Our target is a volume per atom of 43.88 Å³ for BaTe (rock salt), with a tolerance of 0.03 Å³. The setting we vary is the strain along [111] under uniaxial stress, and each run uses PET-OMat-S in UPET. The available settings are -4.5, -3, -1.5 and 0 %. Calculations at any other setting cannot be requested.

The search begins with a run at 0 %, which gives 44.57 Å³.

So far the result is too high, and stretching a crystal usually gives it more volume. The search therefore moves to −1.5 %, on the side that corrects this, and obtains 44.34 Å³.

A straight line through the last two runs reaches the target at about −4.5 %. The nearest setting available is −4.5 %, which gives 43.88 Å³.

This meets the target within the tolerance, and the search is complete after three runs.